The aim is to find the share of Sc replaced by In at which the shear modulus of Sc5AlN6 (P2/m) reaches 100.0 GPa, within 3.0 GPa. Calculations with PET-OMat-S+D3(BJ) in UPET are used to answer this. Calculations are available only at 0, 40, 60 and 80 %, so the question can be answered only for these settings.

The search begins at 0 %, where the result is 155.6 GPa. Because the opening run at the extreme end of the range already produced a value above the target, the search could move in one direction only. At 60 % the result was 110.4 GPa.

A straight line through the last two runs reaches the target at about 74 %. The nearest available setting is 80 %, which gives 101.2 GPa. With this value inside the tolerance, no further runs are needed.